The question addressed here is at which biaxial strain in the (0001) plane the band gap of Al3AsP2 (P3m1) reaches 1.34 eV, within 0.01 eV, and calculations with FLEUR MaX-R8.1 at the PBE level are used to answer it. The geometries entering these calculations stem from an earlier relaxation with PBEsol. Only the settings -2.4, -1.6, -0.8 and 0 % are accessible to the calculations, which restricts the comparison to these points.

Starting at -1.6 %, one obtains 1.17 eV.
This value is too low, and since a single run cannot show which direction to take, a second run is made at 0 %, giving 1.34 eV.
As this result falls within the tolerance around the target of 1.34 eV, the search stopped at this point.